## A target mean nearest-neighbour distance among crystals of space group R-3m

Here there are 10 crystals of space group R-3m, and the goal is the one whose mean nearest-neighbour distance comes to 2.074 Å, within 0.030 Å. Each candidate is calculated separately with PW91, using VASP.

Each candidate's mean atomic mass is already available, as listed here:

```
candidate	mean atomic mass (u)
SrCaO2	39.9
K2ZnS2O6	27.6
HfWC2	96.6
NbMo	94.4
TaNbC2	74.5
NiMo	77.3
LiAlO2	16.5
CuMo	79.7
LiGaO2	27.2
MgPbSe2	97.4
```

We lean on earlier results for crystals of space group R-3m here, which show that those with a higher mean atomic mass mostly also have a larger mean nearest-neighbour distance.

Our first pick is SrCaO2. It comes out at 2.486 Å. We're above the target, so we pick LiAlO2, whose mean atomic mass of 16.5 u is lower. That gives 1.976 Å. The linear estimate from the last two results is a mean atomic mass of about 21.0 u. Of those left, LiGaO2 is nearest, with 27.2 u, and it comes out at 2.060 Å. That settles it: this crystal is the one we were looking for.